# Screening crystals of four elements by effective hole mass

Which of these 11 crystals of four elements has an effective hole mass of 1.50 mₑ, give or take 0.08 mₑ? We work through them one by one with PBEsol runs in GPAW 26.7.0 with local orbitals. All geometries had been relaxed with PBE before this step.

Each candidate's band gap is known from previous calculations and listed below.

| candidate | band gap (eV) |
|---|---|
| KAs4IO6 (P6/mmm) | 2.214 |
| SiGeSn2O8 (Cmmm) | 0.800 |
| WMoPb4O10 (Cm) | 2.921 |
| Ge2CSO (Cc) | 1.530 |
| BeCdSi2P4 (I-4) | 1.324 |
| Sc2BeP2Se (P-6m2) | 0.438 |
| ScNbPb2O6 (Amm2) | 2.690 |
| TiGe2SnO6 (R3m) | 1.260 |
| AlGa6As5P2 (Cm) | 0.685 |
| Sc2BeP2Te (P-6m2) | 0.356 |
| AlGaInP3 (P3m1) | 0.949 |

Earlier work on crystals of four elements suggests a rule of thumb: where the band gap is larger, the effective hole mass is mostly larger too. We follow it here.

Sc2BeP2Te goes first and gives 0.24 mₑ. That falls short. Trying a larger band gap with Ge2CSO (1.530 eV) gives 1.54 mₑ. That settles it: this is the crystal we were looking for.